### Searching crystals that contain ruthenium for a target maximum zone-centre phonon frequency without LO shift

Which of 12 crystals that contain ruthenium has a maximum zone-centre phonon frequency without LO shift of 364.9 cm⁻¹, within 20.0 cm⁻¹? We calculate the maximum zone-centre phonon frequency without LO shift for one candidate at a time, with optB88-vdW in CP2K 2026.2. For each candidate, earlier calculations provide the mean nearest-neighbour distance. We list these values below.

```
candidate,mean nearest-neighbour distance (Å)
SrRuN2 (P4/nmm),2.110
Al3Ru2 (P-3m1),2.508
NbRu (CsCl type),2.748
TiAlIrRu (P4mm),2.625
TiRu (CsCl type),2.665
RuB2 (Pmmn),1.933
GaRu (CsCl type),2.632
AlRu (CsCl type),2.602
RuSi2 (fluorite),2.474
NbRu3 (Cu3Au type),2.766
IrRuSiGe (P4mm),2.577
Al6CuRu2 (C2/m),2.615
```

For crystals that contain ruthenium, earlier results link the two properties: when the mean nearest-neighbour distance is larger, the maximum zone-centre phonon frequency without LO shift is mostly lower. We choose candidates with this in mind.

First we calculate AlRu. We get 298.6 cm⁻¹. The value falls short. We choose Al3Ru2, whose mean nearest-neighbour distance of 2.508 Å is smaller. The calculation yields 352.4 cm⁻¹. This crystal meets the target. No further calculation is needed.